Which of 10 films that contain calcium has an ionisation energy of 5.45 eV, within 0.20 eV? The ionisation energy is calculated for one candidate at a time. The calculations use PBE in VASP.

We start from known values. Earlier calculations give the band gap of all candidates, listed here.

\begin{tabular}{lrrr}
\hline
candidate & crystal structure & film & band gap (eV) \\
\hline
CaMgGe(110) & half-Heusler & 4.8 Å & 0.575 \\
Ca2Zn2SeS3(11-20) & P3m1 & 4.2 Å & 2.667 \\
CaAl2Si2(11-20) & – & 8 Å, Ca at the surface & 0.442 \\
CaTiTeO2(11-20) & P3m1 & 7.3 Å & 0.828 \\
Ca2HN(11-20) & P-3m1 & 5.3 Å & 0.725 \\
CaO(110) & rock salt & 5.1 Å & 1.356 \\
CaClF(11-20) & P6\_3/mmc & 3.9 Å & 5.430 \\
CaV2O6(010) & C2/m & 7.3 Å & 2.903 \\
Ca4TeCI2(010) & C2/m & 10.4 Å & 0.556 \\
CaZn2As2(10-11) & P-3m1 & 9.7 Å & 0.774 \\
\hline
\end{tabular}

Among films that contain calcium, a larger band gap mostly goes with a higher ionisation energy. Earlier results show this. We use it to pick the next candidate.

The first calculation is for CaClF(11-20). It gives an ionisation energy of 8.07 eV. The result is above the target. A crystal with a smaller band gap is needed. CaV2O6(010) has a band gap of 2.903 eV, and it gives 7.22 eV. Too high. The next candidate needs a smaller band gap. That is CaO(110), at 1.356 eV. Its result is 3.27 eV. Use a straight line through the two latest results. It suggests a band gap of about 2.210 eV. The nearest candidate left is Ca2Zn2SeS3(11-20), at 2.667 eV. It gives 5.58 eV. That is close enough to 5.45 eV. So this crystal is the answer. It took four runs.